Calculations with HSE06@PBE in GPAW were used to find at which shear strain between [11-20] and [1-100] the minimum direct gap of RbLuSe2 (R-3m) came to 3.303 eV, within 0.010 eV. The structures used here had first been relaxed with PBE. Only 0, +2.25, +4.5 and +6.75 % were available as settings for the runs.

At +6.75 %, the first result was 3.227 eV.

The value from the first run, made at the edge of the available settings, was too low. This left settings on one side only. +4.5 % came next and gave 3.306 eV.

The result matched the target of 3.303 eV within the tolerance, and no further runs were made.

Exactly 3.303 eV would have been reached at about +4.59 %, interpolating between the runs.